Finding the biaxial strain in the (110) plane that gives GaInCdSe4 (I-4) a chosen density

Calculations with r2SCAN in VASP 6.6.1 are used to find the biaxial strain in the (110) plane at which GaInCdSe4 (I-4) has a density of 5.63 g/cm³. A deviation of up to 0.02 g/cm³ is accepted. A run can be set up at -4.5, -3, -1.5 and 0 %, but not at any other setting.

Starting at 0 %, the calculation gives 5.30 g/cm³.

So far the result is too low. It is known that stretching a crystal usually lowers its density. This points to -1.5 % as the next setting, which gives 5.41 g/cm³.

A straight line through the last two runs reaches the target at about -4.5 %. The nearest available setting is -4.5 %, which gives 5.63 g/cm³.

This is within the tolerance. The search is complete.

All runs are collected here in the order they were carried out.

```
strain (%)	density (g/cm³)
0	5.30
-1.5	5.41
-4.5	5.63
```